Calculations with PBEsol in the unnamed plane-wave code are used to find the share of Y replaced by Hf at which the density of YB2 (P6/mmm) comes to 6.268 g/cm³, within 0.400 g/cm³. The available runs cover 0, 33.3, 66.7 and 100 % and nothing in between.

At 0 %, the first calculation yields 5.172 g/cm³. The search began at one boundary of the settings, where the value proved too low. Moving to the only side left, it tries 66.7 % and finds 9.096 g/cm³. A straight line through the last two runs reaches the target at about 19 %. The nearest available setting is 33.3 %, which gives 7.019 g/cm³. The search ends without a match. The target, 6.268 g/cm³, falls between the results for 0 % and 33.3 %, two adjacent settings, yet both miss it by more than the tolerance. The nearest result is 7.019 g/cm³, from 33.3 %. Drawing a straight line between the two results puts the target at roughly 20 %.